## On the dependence of the mean nearest-neighbour distance of TiNbMoN3 (Amm2) on biaxial strain in the (001) plane

The aim is to find, by calculation with PET-OMat-S in UPET, the biaxial strain in the (001) plane for which the mean nearest-neighbour distance of TiNbMoN3 (Amm2) equals 2.1924 Å within 0.0010 Å. Calculations are available at -1.6, -0.8, 0, +0.8 and +1.6 % and at no other settings.

Starting at 0 % gives a value of 2.1837 Å. So far the result is too low. It is known that stretching a crystal usually moves its atoms apart, and this points the search toward +0.8 %. The value there is 2.1885 Å. The linear estimate from the last two runs is about +1.45 %, and the nearest available setting, +1.6 %, yields 2.1919 Å. The target of 2.1924 Å is thereby met within the tolerance, after three runs in all.